Dependence of the product of resistivity and mean free path of LaTe (rock salt) on biaxial strain in the (111) plane

The task is to locate the biaxial strain in the (111) plane for which the product of resistivity and mean free path of LaTe (rock salt) equals 14.3 ×10⁻¹⁶ Ω m², with a tolerance of 0.1 ×10⁻¹⁶ Ω m². All runs use PBEsol in the unnamed code. Runs can be carried out at -4.5, -3, -1.5 and 0 %, and at no other settings.

Starting at 0 %, the calculation returns 13.7 ×10⁻¹⁶ Ω m². Because the opening run at the extreme end of the range already produced a value below the target, the search could move in one direction only. At -3 % the result was 14.3 ×10⁻¹⁶ Ω m². Since the target of 14.3 ×10⁻¹⁶ Ω m² is met within the tolerance, the search stops here.